For PdTe2 (CdI2 type), we search for the shear strain between [1-100] and [0001] that brings the mean nearest-neighbour distance to 2.6845 Å. A result within 0.0006 Å counts as a match. The method is PBEsol, and the program is VASP 6.6.1. The runs are limited to 0, +1.12, +2.25 and +3.38 %.

We start at 0 %. The result is 2.6967 Å.

The search started at one end of the range, and the result was too high. That leaves only the settings on one side. I chose +2.25 % for the next run. The result was 2.6875 Å.

A straight line through the last two runs reaches the target at about +3.0 %. The nearest setting we can use is +3.38 %. It gives 2.6844 Å.

This result is within the tolerance. The search took three runs in total.